For ScInN2 (R3m), I look for the pressure that brings the lattice parameter c to 16.648 Å, with a tolerance of 0.020 Å. Each run is a PET-MAD-S 1.6 calculation in UPET. The settings at which I am able to carry out runs are 0, 2.5, 5 and 10 GPa.

I start with a run at 0 GPa and obtain 17.034 Å. My result is too high at this point. Since pressure usually shortens the lattice parameters, the next setting should be 2.5 GPa. It gives 16.930 Å. If I draw a straight line through the last two results, it meets the target near 9.3 GPa. I run the closest available setting, 10 GPa, and obtain 16.651 Å. With this I have reached 16.648 Å within the tolerance, after three runs in all.